Matching the in-plane stress of W3MoO12 (P4/mmm) to a target through the biaxial strain in the (001) plane

Question: which biaxial strain in the (001) plane gives W3MoO12 (P4/mmm) an in-plane stress of -7.20 GPa, to within 0.70 GPa? Runs with Quantum ESPRESSO at the PBEsol level settle it. The possible settings are -1, -0.5, +0.5 and +1 %, and no others.

Starting at +1 %, we obtain 6.37 GPa. The current value is too high. More stretching needs more tensile stress, so +0.5 % is the next choice, and it gives 3.28 GPa.

From a straight line through the last two runs, the estimate is -1.20 %. The run at -1 %, nearest to it, gives -7.19 GPa. The target, -7.20 GPa, is met within tolerance, and the search ends.

The runs described above, in sequence:

| strain (%) | in-plane stress (GPa) |
|---|---|
| 1 | 6.37 |
| 0.5 | 3.28 |
| -1 | -7.19 |